Among 11 crystals that contain phosphorus, we look for a maximum zone-centre phonon frequency without LO shift of 873.7 cm⁻¹, within 9.0 cm⁻¹. Calculations with PBEsol in VASP test the candidates one after another. Below is the volume per atom of each candidate, taken from earlier calculations.

| candidate | structure | volume per atom (Å³) |
|---|---|---|
| GaAlP2 | I-42d | 20.30 |
| LiNi2P2 | I4/mmm | 12.64 |
| KSnP | P6_3mc | 28.84 |
| YP6 | Pm-3m | 24.71 |
| AlPS4 | I-4 | 21.92 |
| K2TaPO6 | Fm-3m | 10.49 |
| AlP | Pa-3 | 18.64 |
| Ga8As7P | P3m1 | 22.32 |
| SrIn2P2 | P6_3/mmc | 25.74 |
| Al2InSbP2 | Imm2 | 24.49 |
| AlIn5P6 | P-4m2 | 24.47 |

For crystals that contain phosphorus, earlier results help. When the volume per atom is larger, the maximum zone-centre phonon frequency without LO shift is mostly lower. The choice follows this trend.

The search begins with GaAlP2. It gives 439.0 cm⁻¹. This falls short. A smaller volume per atom should help, so K2TaPO6 is tried. Its volume per atom is 10.49 Å³, its result 875.5 cm⁻¹. It meets the tolerance. This crystal is the answer, found after two runs.